The aim of this search is the pressure that brings the volume per atom of Zr2TiPb3O9 (Amm2) to 14.060 Å³ within 0.030 Å³. All runs use PBE in the unnamed code. I can only run calculations at the following settings: 0, 2, 4 and 6 GPa.

My first calculation was at 0 GPa. The result is 14.306 Å³. The value so far was too high. Since pressure lowers the volume per atom, I moved to 4 GPa, on the side this points to, and obtained 13.837 Å³.

Fitting a line to the last two runs puts the target at about 2.1 GPa, so I went to 2 GPa as the nearest setting. It gives 14.054 Å³. With that, the target of 14.060 Å³ is met within the tolerance, after three runs in total.